Search among crystals that contain palladium for a set maximum zone-centre phonon frequency without LO shift

The task is to find a maximum zone-centre phonon frequency without LO shift of 304.45 cm⁻¹, within 5.00 cm⁻¹, among 11 crystals that contain palladium. Candidates are calculated one at a time using EAM in LAMMPS 22 Jul 2025.

The following table gives the known mean atomic mass for all candidates.

| candidate | mean atomic mass (u) |
|---|---|
| Co3Ni3Pd4 (Cm) | 77.86 |
| Fe2CoPd (Cmcm) | 69.26 |
| Co3Pd2 (C2/m) | 77.93 |
| TaPd3 (I4/mmm) | 125.05 |
| Fe2Pd (C2/c) | 72.70 |
| Ni2PdPt2 (Imm2) | 122.79 |
| AuPd2 (CdI2 type) | 136.60 |
| Fe4Co5Pd (Cmmm) | 62.45 |
| AuPd3 (Cu3Au type) | 129.06 |
| Ni3Pd (P-6m2) | 70.62 |
| ZrPd5 (F-43m) | 103.89 |

For crystals that contain palladium, earlier results link a higher mean atomic mass to a lower maximum zone-centre phonon frequency without LO shift in most cases. Candidates are picked with this in mind.

We begin with Co3Pd2, which gives 244.17 cm⁻¹.

Too low. The next choice is Fe4Co5Pd, whose mean atomic mass of 62.45 u is lower, and its result is 318.40 cm⁻¹.

A straight line through the last two results puts the target at a mean atomic mass of about 65.36 u. Of the remaining candidates, Fe2CoPd comes nearest (69.26 u), and it gives 301.31 cm⁻¹.

With this, the crystal that was looked for is found.